# Finding the biaxial strain in the (11-20) plane that gives AlGaBAs3 (P3m1) its target volume per atom

Goal: find the biaxial strain in the (11-20) plane at which the volume per atom of AlGaBAs3 (P3m1) reaches 20.26 Å³, within 0.04 Å³. We run PBEsol calculations in VASP. We can run the calculations only at 0, +1, +2 and +3 %.

At +1 % the calculation returns 19.98 Å³. We know that stretching a crystal usually gives it more volume. With the value too low, the next setting is +2 %, and it returns 20.28 Å³.

That lies close enough to 20.26 Å³, and the search ends after two runs. We interpolate between runs and find that exactly 20.26 Å³ corresponds to about +1.93 %.